Search over share of As replaced by N for a target density of GaAs (zinc blende)

At which share of As replaced by N does GaAs (zinc blende) reach a density of 5.84 g/cm³, within 0.03 g/cm³? This is determined by calculations with PBEsol in Quantum ESPRESSO. No runs are provided outside the set 0, 25, 50, 75 and 100 %.

A first calculation at 75 % gives 5.95 g/cm³. This is too high. A single run does not show which direction lowers the value, so a second run is made at 25 %. It gives 5.55 g/cm³. A linear estimate based on the last two runs gives 61 %. The closest available setting is 50 %. It yields 5.78 g/cm³. The search ends without a match. The target 5.84 g/cm³ lies between the results for the adjacent settings 50 % and 75 %, and both are outside the tolerance. 50 % comes closest (5.78 g/cm³). A straight line between the two results gives about 59 %.